To determine at which biaxial strain in the (0001) plane the mean nearest-neighbour distance of AlGa2As3 (P3m1) comes to 2.4753 Å (within 0.0020 Å), we performed a series of GFN1-xTB calculations with tblite. Runs can be carried out only at -1.2, 0, +1.2 and +2.4 %, with no intermediate settings.

We began at 0 %, which yields 2.4581 Å.

It is known that stretching a crystal usually moves its atoms apart. As the value reached so far is too low, the search moves to the side this points to, where +2.4 % gives 2.4758 Å. This agrees with the target of 2.4753 Å within the tolerance, and the search therefore ends here.